# Finding the shear strain between [001] and [010] at which Si8GeSnC10 (Pm) reaches a target band gap

The band gap of Si8GeSnC10 (Pm) should come to 1.875 eV, within 0.006 eV. Calculations in GPAW with HSE06@PBE show at which shear strain between [001] and [010] this happens. A prior relaxation with PBEsol supplies the structures used here. Runs are possible only at 0, +1.8, +3.6 and +5.4 %.

The first run, at 0 %, gives 1.938 eV. The first run uses the setting at one end of the range and gives a value that is too high. Only settings on one side remain, so +1.8 % comes next. It gives 1.919 eV. A straight line through the last two runs reaches the target near +6.0 %. The nearest available setting is +5.4 %, which gives 1.815 eV. A straight line through the last two results puts the target at roughly +3.3 %. At +3.6 %, the nearest setting available, the value is 1.875 eV. The result is close enough to the target of 1.875 eV. The search stops here.